## Crystals of space group Immm: search for a set formation energy

Calculations with PBE in SIESTA were made for one candidate after another, to find among 10 crystals of space group Immm one with a formation energy of −2.2340 eV/atom within 0.1000 eV/atom. Values of the volume per atom, taken from earlier calculations, were available for all candidates and are listed below.

| candidate | volume per atom (Å³) |
|---|---|
| Nb3V2CN4 | 10.2 |
| CoPd2Si6 | 15.2 |
| CoPt2Si6 | 15.2 |
| Zr2HfO6 | 11.2 |
| Zr2Nb3CN4 | 11.5 |
| Si3GeO8 | 8.5 |
| Ni2Ru3Si10 | 14.6 |
| Co3Ni2Si10 | 13.1 |
| ZrHf2SnO8 | 12.9 |
| CoNi2Si6 | 13.2 |

In earlier results for crystals of space group Immm, those with a larger volume per atom had mostly shown a higher formation energy. The candidates were selected on this basis.

Calculation began with CoPt2Si6, whose formation energy came out at −0.4093 eV/atom.

A result that high called for a smaller volume per atom. The next candidate, Zr2Nb3CN4, with a volume per atom of 11.5 Å³, gave −1.3371 eV/atom.

This was too high, so a crystal with a smaller volume per atom came next: Nb3V2CN4, with 10.2 Å³. It gave −1.0739 eV/atom.

The result for Nb3V2CN4 moved away from the target, against the rule of thumb, so the volume per atom was not all that counted. The search went on. A result that high called for a smaller volume per atom. The next candidate, Si3GeO8, with a volume per atom of 8.5 Å³, gave −2.2886 eV/atom.

The result matched the target of −2.2340 eV/atom within the tolerance, so this crystal was the one sought.